Using HSE06 in Quantum ESPRESSO, we search for the biaxial strain in the (001) plane that gives Ag2O (Pn-3m) a minimum direct gap of 1.06 eV, within a tolerance of 0.01 eV. Before these calculations, the crystal structures were relaxed with a different method, r2SCAN. Keep in mind that the runs are limited to 0, +0.75, +1.5 and +2.25 %.

At +0.75 %, the first result is 1.10 eV. That is too high, and one run cannot tell us which way to go, so we try +1.5 % next. It gives 1.06 eV. This is within tolerance: 1.06 eV at +1.5 %, found in two runs.